### Pressure as a control on the volume per atom of MgCdC12 (P6/mmm)

We ask at which pressure the volume per atom of MgCdC12 (P6/mmm) reaches 9.34 Å³, within 0.08 Å³, and answer with PBEsol calculations in VASP 6.6.1. The answer has to come from a fixed set of settings, because runs are possible only at 0, 5, 10, 15 and 20 GPa.

We start with 5 GPa and obtain 10.58 Å³. The last value is too high, and pressure lowers the volume per atom. So we step to 15 GPa, where the calculation returns 9.51 Å³. The value approaches the target but does not reach it. At 20 GPa, further along, we get 9.11 Å³. We find no setting within the tolerance. The results for 15 GPa and 20 GPa enclose the target, 9.34 Å³, and 15 GPa lies closest at 9.51 Å³. Drawing a straight line between the two, we estimate the target at about 17.1 GPa.

The table below lists every run described above, in the order in which we made them.

| pressure (GPa) | volume per atom (Å³) |
|---|---|
| 5 | 10.58 |
| 15 | 9.51 |
| 20 | 9.11 |